### Volume per atom among crystals of three elements

Search among 15 crystals of three elements for a volume per atom of 13.2 Å³, within 0.5 Å³. Each volume per atom is calculated separately, with rev-vdW-DF2 in VASP.

The mean atomic mass of each candidate is already known:

```
candidate	structure	mean atomic mass (u)
In3Au5O4	Cm	116
Sn7PbO8	Cm	73
VReS4	P-6m2	61
GeSnO2	Aem2	56
NbWS4	P-3m1	67
WSeS	Imm2	98
ScBN2	R32	21
W3Se2S4	Cm	93
MoSeS	R3m	69
InCu2Au	P4/mmm	110
B3PN2	C2/m	15
TiAlPt2	P4/mmm	116
W2Te3Se	P-6m2	138
Ga2BiI	P-6m2	119
MgSnN2	P3m1	43
```

For crystals of three elements, a higher mean atomic mass mostly goes with a larger volume per atom. We use this to pick the next candidate.

The search begins with Sn7PbO8, whose volume per atom is 18.1 Å³. The result is above the target. So the next pick is MgSnN2, with a lower mean atomic mass of 43 u. It gives 14.3 Å³. From the last two results, a straight line gives a mean atomic mass of about 34 u. The candidate ScBN2, at 21 u, is nearest. It gives 11.4 Å³. The search ends without a match. The results so far and the search rule place the wanted mean atomic mass between 21 u and 43 u. No untried candidate has a mean atomic mass in that range. The closest result was that of MgSnN2, at 14.3 Å³.